Which of these 10 crystals that contain ruthenium has a formation energy of -0.1982 eV/atom, within 0.0400 eV/atom? To answer that, the candidates were calculated one at a time with HSE06 in the unnamed code. For each candidate, the mean atomic mass is already known, as listed below.

| candidate | structure | mean atomic mass (u) |
|---|---|---|
| InRu2Pb3 | Fmmm | 156.4 |
| Ru2WMo | P4/mmm | 120.5 |
| V3Ru | Cmcm | 63.5 |
| Al2Ru | Pnma | 51.7 |
| In2Ru | P4/mmm | 110.2 |
| Al3NiRu2 | P4/mmm | 57.0 |
| Al3Ni2Ru | P4/mmm | 49.9 |
| V7Ru | I4/mmm | 57.2 |
| Ta2Ru | I4/mmm | 154.3 |
| Al7Ru | Cmmm | 36.2 |

Earlier results for crystals that contain ruthenium show that those with a higher mean atomic mass mostly have a higher formation energy. That gives a sensible way to choose which candidate to try.

For the first run I took V7Ru, and the result is -0.2430 eV/atom. The value is too low. Going to a higher mean atomic mass leads to V3Ru at 63.5 u, which gives -0.4238 eV/atom. Against expectation, the result for V3Ru is further from the target. The mean atomic mass is evidently not the whole story, so the search continues. Since the value falls short, the next candidate is Ru2WMo, whose mean atomic mass of 120.5 u is higher. The result is 0.0917 eV/atom. This is more than the target, which points toward a lower mean atomic mass. In2Ru, with 110.2 u, gives -0.1951 eV/atom. That is close enough to -0.1982 eV/atom, so the search stops with this crystal.